The question addressed was which of 11 crystals of space group P2_1 would have a formation energy of −3.14 eV/atom with a tolerance of 0.10 eV/atom. Calculations with PBEsol in Quantum ESPRESSO were performed on one candidate at a time. Earlier calculations had already provided the volume per atom for each candidate, as shown below.

| candidate | volume per atom (Å³) |
|---|---|
| Cr2GaAs | 13.10 |
| Pt2BiP3 | 17.72 |
| Al2CoNi | 11.87 |
| Ni4Si3Ge | 12.13 |
| Mg2SiSnN4 | 12.15 |
| Pt2Bi3P | 22.75 |
| YTaO4 | 11.71 |
| NiRuGe2 | 13.22 |
| FePdAs2Se2 | 16.69 |
| Ba2SiGeO6 | 16.32 |
| CrMoSi2 | 13.12 |

Earlier work on crystals of space group P2_1 had shown a general tendency for a larger volume per atom to accompany a higher formation energy, and the search followed this tendency.

The search began with FePdAs2Se2, which gave a formation energy of −0.40 eV/atom. To lower the result, a candidate with a smaller volume per atom was selected, namely YTaO4 (11.71 Å³). It gave −3.30 eV/atom. A straight line through the last two results put the target at a volume per atom of about 11.98 Å³. Of the candidates left, Al2CoNi came nearest, at 11.87 Å³, and it gave −0.51 eV/atom. The search, which comprised three runs in total, did not produce the wanted crystal. Its guiding rule and the results obtained up to that point required a volume per atom from 11.71 Å³ to 11.87 Å³, and no remaining candidate met this condition. The nearest result, −3.30 eV/atom, belonged to YTaO4.